This section determines the biaxial strain in the (10-10) plane at which ZnGeO3 (R3c) has an in-plane stress of 8.380 GPa, within 0.900 GPa, using rigid-ion Morse in LAMMPS 22 Jul 2025. Calculations can only be run at -2, -1, +1 and +2 %.

At +1 %, the first run gives 4.311 GPa. So far the value is too low. Since more stretching needs more tensile stress, the next setting lies on the side that corrects this, and +2 % gives 8.224 GPa. This lies within the tolerance, and the search ends here.